Question: at which share of Te replaced by Se does the volume per atom of AlAgSiTe4 (I-4) reach 25.07 Å³, within 0.30 Å³? Answered with PET-OMAD-S calculations in UPET 0.3.1. Calculations can be done at 0, 25, 50, 75 and 100 % only.

The first run, at 100 %, gives 23.72 Å³. First run at an extreme setting: the value is too low. All remaining settings lie on one side of it. Next is 50 %, with a result of 26.75 Å³. On a straight line through the last two runs, the target falls at about 78 %. The run at 75 %, closest to that, gives 25.25 Å³. This is within the tolerance, so the search ends.